## Finding the biaxial strain in the (100) plane at which SnO2 (rutile) reaches a set minimum optical phonon frequency

Aim: find the biaxial strain in the (100) plane at which the minimum optical phonon frequency of SnO2 (rutile) reaches 149 cm⁻¹, within 1 cm⁻¹. Calculations with HSE06 in the unnamed code answer this. Only the settings 0, +1, +2 and +3 % can be computed.

Start at 0 %. The run gives 129 cm⁻¹. The value from the first run is too low. That run used an extreme setting, so only one direction is left. We take +2 % next. The result is 142 cm⁻¹.

Drawing a straight line through the last two results points to about +3.1 %. The next run is at +3 %, the nearest possible. It gives 149 cm⁻¹. The target 149 cm⁻¹ is met within the tolerance. The search ends here.

Below is the full list of runs, in the order they were carried out.

```
strain (%)  min. optical phonon at Γ (cm⁻¹)
0                                       129
2                                       142
3                                       149
```